## Finding the share of Cl replaced by Br that gives PdPtCl4 (single layer) a set formation energy

The share of Cl replaced by Br is sought at which the formation energy of PdPtCl4 (single layer) comes to -0.471 eV/atom (tolerance 0.004 eV/atom). Method: PBEsol in the unnamed plane-wave code. Only the settings 0, 25, 50, 87.5 and 100 % are available for runs.

At 25 %: -0.445 eV/atom. Too high, and one run shows no direction, so a second run follows at 87.5 %: -0.394 eV/atom. Wrong direction, so the next run goes to the other side, at 0 %: -0.468 eV/atom. This lies within the tolerance. Done after three runs.